Finding the pressure that gives HfTi2GeO8 (P422) a chosen mean nearest-neighbour distance

We want to know at which pressure the mean nearest-neighbour distance of HfTi2GeO8 (P422) reaches 1.9004 Å, within 0.0020 Å. We answer this with PET-OMat-S calculations in UPET. Runs are available at 0, 5, 10, 15 and 20 GPa and at no other settings.

The first run, at 0 GPa, gives 1.9324 Å. The value obtained so far is too high. Since pressure usually brings the atoms closer together, the next run uses 10 GPa, which gives 1.9154 Å. A straight line through the last two runs reaches the target at about 18.8 GPa. The nearest available setting is 20 GPa, which gives 1.9011 Å. The result is close enough to the target of 1.9004 Å, and no further runs are needed.

The table below lists every run described above, in the order in which it was made.

| pressure (GPa) | mean nearest-neighbour distance (Å) |
|---|---|
| 0 | 1.9324 |
| 10 | 1.9154 |
| 20 | 1.9011 |